### Finding a crystal with a chosen density of states near the Fermi level among crystals that contain lanthanum

Which of these 8 crystals that contain lanthanum has a density of states near the Fermi level of 0.30 states/eV per atom, within 0.02 states/eV per atom? I calculate the density of states near the Fermi level one candidate at a time, with BEEF-vdW in VASP. The table gives the known mean atomic mass of every candidate.

\begin{tabular}{lr}
\hline
candidate & mean atomic mass (u) \\
\hline
La2AlSi (Amm2) & 83.2 \\
La2SiGe (Amm2) & 94.6 \\
LaMnGe (P4/nmm) & 88.8 \\
LaSi2 (I4\_1/amd) & 65.0 \\
La2InSi (Amm2) & 105.2 \\
LaGa2 (I4\_1/amd) & 92.8 \\
La2NiO4 (I4/mmm) & 57.2 \\
La2ZnSi (Amm2) & 92.8 \\
\hline
\end{tabular}

For crystals that contain lanthanum, I know from earlier results that the density of states near the Fermi level is mostly higher when the mean atomic mass is higher. I pick candidates accordingly. First candidate: La2ZnSi. Result: 0.96 states/eV per atom. That is above the target. Next is La2NiO4, with a lower mean atomic mass of 57.2 u. Result: 0.29 states/eV per atom. So this is the one, and I stop here.